I search for the biaxial strain in the (010) plane that gives WSiGe (C2/m) a volume per atom of 13.726 Å³, within 0.050 Å³. The runs use r2SCAN in VASP. I can run the calculations at -2.4, -1.2, 0, +1.2 and +2.4 % and at no other settings.

The first run, at 0 %, gives 14.246 Å³.

So far the value comes out too high. I choose −2.4 % next because stretching a crystal usually gives it more volume, and it gives 13.753 Å³.

That is within the tolerance, and the search stops here.